Calculations with PET-OMAD-S in UPET were used to find at which biaxial strain in the (001) plane the density of Nb6As5P (C2) came to 7.76 g/cm³, within 0.02 g/cm³. The calculations could be set up only at the following settings: 0, +1, +2 and +3 %.

At +3 %, the first result was 7.52 g/cm³.

The value so far was too low. Since stretching a crystal usually lowers its density, the next run used +2 %, which gave 7.63 g/cm³.

A straight line through the last two runs reached the target at about +0.8 %. The nearest available setting was +1 %, which gave 7.75 g/cm³.

That value was close enough to 7.76 g/cm³, and the search stopped there, having taken three runs.